We search for the pressure that brings the minimum optical phonon frequency of ZnCdSe2 (P-4m2) to 42.09 cm⁻¹ ± 0.80 cm⁻¹, using PBEsol in VASP. The accessible settings are limited to 0, 2, 4 and 6 GPa.

The first run, at 2 GPa, gives 46.71 cm⁻¹.

The value is too high, but a single point gives no direction. At 6 GPa the result is 36.26 cm⁻¹.

By a linear estimate, the target lies at about 3.8 GPa. The next run uses 4 GPa, the nearest available, and gives 41.99 cm⁻¹.

This is within the tolerance, so the search ends after three runs.